Matching a set minimum optical phonon frequency across crystals of space group R3m that contain sulfur

Candidates are calculated one after another until one has a minimum optical phonon frequency of 79.4 cm⁻¹, within 1.0 cm⁻¹. The pool holds 8 crystals of space group R3m that contain sulfur. The method is r2SCAN in VASP 6.6.1.

Earlier calculations provide the volume per atom for all candidates. The table gives them.

| candidate | volume per atom (Å³) |
|---|---|
| Cd2TeS | 30.193 |
| MgCdS2 | 23.984 |
| GeSnTeS | 26.958 |
| CrCuS2 | 16.331 |
| InCdSbS | 30.491 |
| Hg2SeS | 27.894 |
| InCdPS | 25.615 |
| InCdAsS | 27.062 |

The choice of candidate follows a rule for crystals of space group R3m that contain sulfur. In earlier results, a larger volume per atom mostly came with a lower minimum optical phonon frequency.

The first candidate is InCdSbS. Its minimum optical phonon frequency comes out as 37.0 cm⁻¹. This is below the target. The next candidate should have a smaller volume per atom. The choice is MgCdS2 (23.984 Å³), which gives 65.2 cm⁻¹. The target is higher. Hence CrCuS2 is tried, whose volume per atom is smaller at 16.331 Å³. Its value is 79.5 cm⁻¹. With this result the search is complete after three runs. This crystal is the answer.